Finding the biaxial strain in the (001) plane that gives Al2Cu (I4/mcm) a target mean nearest-neighbour distance

Here we search for the biaxial strain in the (001) plane that brings the mean nearest-neighbour distance of Al2Cu (I4/mcm) to 2.514 Å within 0.001 Å, using PBEsol in VASP 6.6.1. Only 0, +0.8, +1.6 and +2.4 % can be chosen as settings for a run.

We start at 0 % and obtain 2.508 Å. The current value is too low, and since stretching a crystal usually moves its atoms apart, we choose +1.6 % for the next run. It yields 2.521 Å. From the last two runs, a straight line suggests +0.74 %. We take the nearest available setting, +0.8 %, and obtain 2.514 Å. Since this lies within the tolerance, we stop here.